Dependence of the volume per atom of Ni3Sn2S2 (R-3m) on biaxial strain in the (11-20) plane

Calculations with PBEsol in VASP 6.6.1 are used to find the biaxial strain in the (11-20) plane that gives Ni3Sn2S2 (R-3m) a volume per atom of 15.97 Å³, with a tolerance of 0.03 Å³. Runs are available at 0, +1, +2 and +3 % and at no intermediate or further settings.

At 0 %, the first calculation gives 15.80 Å³.
The result so far is too low. Since stretching a crystal usually gives it more volume, the next run used +1 %, which gave 15.96 Å³.
This meets the target within the tolerance. The search stops here, with two runs made in total.